Which of 10 films that contain carbon has an ionisation energy of 3.32 eV, within 0.05 eV? We calculate the ionisation energy one candidate at a time with PBEsol in Quantum ESPRESSO. Earlier calculations already provide the band gap for every candidate, listed here.

```
candidate       crystal structure              film  band gap (eV)
SiCO4(110)                 C222_1             4.4 Å            6.3
SiC(10-10)               wurtzite  16.0 Å, H-capped            2.4
Al4C3(11-20)                 R-3m             8.3 Å            1.0
Si3Ge4C(010)                   Cm             3.8 Å            0.5
Ge3C(11-20)                   R3m             3.6 Å            0.5
GeSiC2(11-20)                 R3m   4.7 Å, H-capped            2.7
Si5Ge3C2(100)                Imm2             3.5 Å            0.7
KCSN(010)                    Pbcm             9.9 Å            4.2
KCaCO3F(11-20)              P-6m2             7.6 Å            4.0
Sc3C2F(11-20)               P-3m1             8.3 Å            0.3
```

Candidates are chosen using a trend seen in earlier results for films that contain carbon. Those with a larger band gap mostly show a higher ionisation energy.

1. Starting with Si5Ge3C2(100), we obtain 5.10 eV.
2. Too high. The next choice is Sc3C2F(11-20), whose band gap of 0.3 eV is smaller, and its result is 3.33 eV.

This is within the tolerance, so this crystal is the one sought.